## Finding the share of S replaced by Se that gives WS2 (R3m) a chosen Young's modulus

Suppose we need the Young's modulus of WS2 (R3m) to be 106.34 GPa, to within 0.80 GPa. At which share of S replaced by Se does that happen? Calculations with r2SCAN+D3(BJ) in VASP can tell us. You cannot pick any value you like here. Runs are possible at 0, 16.7, 50, 83.3 and 100 %, and at no other settings.

As a first run, we take 100 %. This gives 90.26 GPa. With the first run at the end of the range and its value too low, the settings on one side are all that is left. The run with 83.3 % gives 91.31 GPa. Since the last step helped but did not go far enough, we continue to 50 %, which yields 94.66 GPa. The last step went the right way but not far enough, so we go further, to 0 %. This gives 106.75 GPa. Here the result matches the target of 106.34 GPa within the tolerance, and the search ends. An interpolation between the runs suggests that exactly 106.34 GPa lies at about 1.7 %.

To keep track of what we did, the next table gathers each run in the order it was made.

| share replaced (%) | Young's modulus (GPa) |
|---|---|
| 100 | 90.26 |
| 83.3 | 91.31 |
| 50 | 94.66 |
| 0 | 106.75 |